## Finding the pressure that gives Ga2InP3 (Imm2) a target lattice parameter c

This workflow looks for the pressure that brings the lattice parameter c of Ga2InP3 (Imm2) to 5.5167 Å, with a tolerance of 0.0080 Å. The calculations use PBEsol in VASP. Runs are available only at the following settings: 0, 2, 4 and 8 GPa.

The first run, at 0 GPa, gives 5.5949 Å. A result that is too high can be corrected with a known relation, namely that pressure usually shortens the lattice parameters. Following it, the search continues at 2 GPa, which gives 5.5511 Å. A straight line through the last two runs reaches the target at about 3.6 GPa. The nearest available setting is 4 GPa, which gives 5.5119 Å. The search is complete after three runs, because this value is within the tolerance.